Selecting from crystals that contain magnesium by band gap

The task is to find, among 10 crystals that contain magnesium, a crystal whose band gap is 1.863 eV to within 0.200 eV. Candidates are computed one by one with HISS in the unnamed plane-wave code.

We already have the mean nearest-neighbour distance for each candidate from previous calculations:

\begin{tabular}{lr}
\hline
candidate & mean nearest-neighbour distance (Å) \\
\hline
MgZnS2 (P3m1) & 2.363 \\
Mg2GaAgTe4 (I-42m) & 2.685 \\
MgO (wurtzite) & 1.965 \\
MgBeGe2As4 (I-4) & 2.360 \\
Mg4ZnNi3O8 (P-6m2) & 2.005 \\
BaMgGa3 (I-4m2) & 2.837 \\
MgSiO3 (Cmcm) & 1.831 \\
Mg2Sc6O (Fm-3m) & 2.445 \\
MgHg4Te5 (I-4m2) & 2.812 \\
Mg2Sc6N (Fm-3m) & 2.433 \\
\hline
\end{tabular}

We choose with a rule drawn from earlier results for crystals that contain magnesium: a larger mean nearest-neighbour distance mostly means a smaller band gap. We calculate MgO first and obtain 6.226 eV. That is too high, so next we take a crystal with a larger mean nearest-neighbour distance: Mg2Sc6O, whose mean nearest-neighbour distance is 2.445 Å. It gives 0.000 eV. From a straight line through the last two results, the target should lie at a mean nearest-neighbour distance of about 2.301 Å. Among the remaining crystals, MgBeGe2As4 is closest with 2.360 Å. Its result is 1.650 eV. That is too low, so next we take a crystal with a smaller mean nearest-neighbour distance: Mg4ZnNi3O8, whose mean nearest-neighbour distance is 2.005 Å. It gives 3.726 eV. It is worth recording where this search finishes. The bounds on the mean nearest-neighbour distance are 2.005 Å and 2.360 Å, fixed by the results so far and by the guiding rule, and no untried crystal falls between them. The best we managed was 1.650 eV, for MgBeGe2As4, after four runs in total.